I looked for one of 13 crystals that contain antimony with an estimated Vickers hardness of 6.04 GPa within 0.05 GPa, calculating the candidates one by one with PBEsol in VASP. For each candidate, the formation energy is known from earlier work, and I've listed it below.

<table>
<tr><th>candidate</th><th>structure</th><th>formation energy (eV/atom)</th></tr>
<tr><td>Al3SbAsP</td><td>P3m1</td><td>-0.3154</td></tr>
<tr><td>Ga3Sb2As</td><td>I-4m2</td><td>-0.1568</td></tr>
<tr><td>Al5Sb3P2</td><td>R3m</td><td>-0.2150</td></tr>
<tr><td>Al8SbAs7</td><td>Pmm2</td><td>-0.3788</td></tr>
<tr><td>Al2In3SbP4</td><td>Cm</td><td>-0.2571</td></tr>
<tr><td>Al2GaSbP2</td><td>Cm</td><td>-0.3333</td></tr>
<tr><td>Al4GaSb5</td><td>R3m</td><td>-0.1107</td></tr>
<tr><td>GaIn5SbP5</td><td>P3m1</td><td>-0.1497</td></tr>
<tr><td>Ga5In3Sb8</td><td>I-4m2</td><td>-0.0742</td></tr>
<tr><td>Al4GaSb5</td><td>I-4</td><td>-0.1116</td></tr>
<tr><td>Al2GaInSb2As2</td><td>Pm</td><td>-0.1893</td></tr>
<tr><td>Al4Sb3P</td><td>Amm2</td><td>-0.1698</td></tr>
<tr><td>Al2GaSb2P</td><td>Imm2</td><td>-0.1979</td></tr>
</table>

Past results for crystals that contain antimony show the formation energy and estimated Vickers hardness moving in opposite directions for the most part, with a higher formation energy generally meaning a lower estimated Vickers hardness. That shaped the order of the search. I started with Al4Sb3P, which came out at 4.77 GPa. Since the result is below the target, I picked Al2GaSbP2, whose formation energy is lower, at -0.3333 eV/atom. It came out at 6.07 GPa. So this is the crystal in question, and the search ended after two runs.